At what biaxial strain in the (111) plane does the volume per atom of GaAs (zinc blende) come to 22.40 Å³, within 0.08 Å³? To find out, we ran PBE calculations in GPAW at several settings. Only the settings -4.5, -3, -1.5 and 0 % are available for runs, so the search is limited to these.

At −3 %, the first calculation yields 22.89 Å³. Our current value is too high. Physics points the way here: stretching a crystal usually gives it more volume. Following that, we moved to −4.5 % and obtained 22.35 Å³. This lies within the tolerance of the target, so the search ends here, after two runs. If we interpolate between the runs, the value would be exactly 22.40 Å³ at roughly −4.36 %.